Calculations with MVS in VASP are used to identify, among 9 crystals of three elements, a crystal with a band gap of 1.637 eV, within 0.020 eV. Candidates are taken one at a time. Structural relaxation preceded these calculations and was performed with r2SCAN+D3(BJ).

The mean atomic mass of each candidate is already known and is listed below.

| candidate | mean atomic mass (u) |
|---|---|
| Bi2SeO5 (Aem2) | 72.1 |
| Zr2HfS6 (P-31m) | 61.5 |
| Hg4Se3S (Cc) | 133.9 |
| Hg4Se3S (P-1) | 133.9 |
| Hg4Se3S (Pm) | 133.9 |
| Ga4Te3Se (Pm) | 92.6 |
| WMoS4 (Cm) | 68.0 |
| Zr2PtS6 (P-31m) | 63.3 |
| Hg4Se3S (Cm) | 133.9 |

Previous results for crystals of three elements show mean atomic mass and band gap rising together in most cases, those with a higher mean atomic mass having a larger band gap. This was used to direct the search.

Bi2SeO5 is calculated first and gives 3.543 eV. The result lies above the target, so Zr2HfS6, whose mean atomic mass is lower at 61.5 u, is calculated next. It yields 1.416 eV. A linear estimate based on the two most recent results suggests a mean atomic mass near 62.6 u. Calculated next is Zr2PtS6, the nearest remaining at 63.3 u, giving 1.646 eV. As the result lies within the tolerance, the search ended with this crystal.